**The density of states near the Fermi level of crystals that contain barium and the search for a target value**

Which of 11 crystals that contain barium has a density of states near the Fermi level of 0.44 states/eV per atom, within 0.02 states/eV per atom? The density of states near the Fermi level is calculated with MS2 in VASP, one candidate at a time. Before these calculations, the structures were relaxed using PBEsol. The mean atomic mass, already known, is listed for each candidate:

| candidate | mean atomic mass (u) |
|---|---|
| Ba3P (P6_3/mcm) | 110.7 |
| Ba3N (P6_3/mcm) | 106.5 |
| Ba2TiNbO6 (P4/mmm) | 51.1 |
| BaAl2PbO6 (P4/mmm) | 49.4 |
| Ba2NbVO6 (P4/mmm) | 51.5 |
| BaSiBH (P3m1) | 44.3 |
| BaNbMnAs2 (I-4m2) | 87.0 |
| BaNbMnBi2 (I-4m2) | 140.6 |
| Ba2TaRuO6 (P4/mmm) | 65.3 |
| BaFeO3 (cubic perovskite) | 48.2 |
| Ba2TaFeO6 (P4/mmm) | 60.7 |

Among crystals that contain barium, a higher mean atomic mass has mostly gone with a higher density of states near the Fermi level in earlier results, and the choice follows this.

The first candidate is Ba2TaRuO6, with a density of states near the Fermi level of 0.21 states/eV per atom. Below the target, so a higher mean atomic mass is needed: BaNbMnAs2, at 87.0 u, gives 0.44 states/eV per atom. This crystal is therefore the answer, found after two runs.